How the strain along [001] under uniaxial stress is chosen to give ZnNi (CsCl type) a wanted maximum zone-centre phonon frequency without LO shift

In this example, the strain along [001] under uniaxial stress is sought at which the maximum zone-centre phonon frequency without LO shift of ZnNi (CsCl type) reaches 238.1 cm⁻¹, within 0.4 cm⁻¹. The question is answered by calculations with PBE in CP2K 2026.2. For this question, the settings at which runs can be carried out are -3.6, -2.4, -1.2 and 0 %, and no others.

The search is started at -2.4 %, where 245.6 cm⁻¹ is obtained.
The result is too high, but with only one run it is not known which way the setting should be changed. A second run is therefore made at -1.2 %, and 244.5 cm⁻¹ is obtained.
The target has not yet been reached, although the last step went the right way. A run further on, at 0 %, gives 238.0 cm⁻¹.
The difference from the target, 238.1 cm⁻¹, is now within the tolerance, so the search can be ended.
By interpolation between the runs, a value of exactly 238.1 cm⁻¹ is expected at about -0.02 %.

In the following table, the runs are shown in the sequence in which they were made.

| strain (%) | max. phonon at Γ, no LO shift (cm⁻¹) |
|---|---|
| -2.4 | 245.6 |
| -1.2 | 244.5 |
| 0 | 238.0 |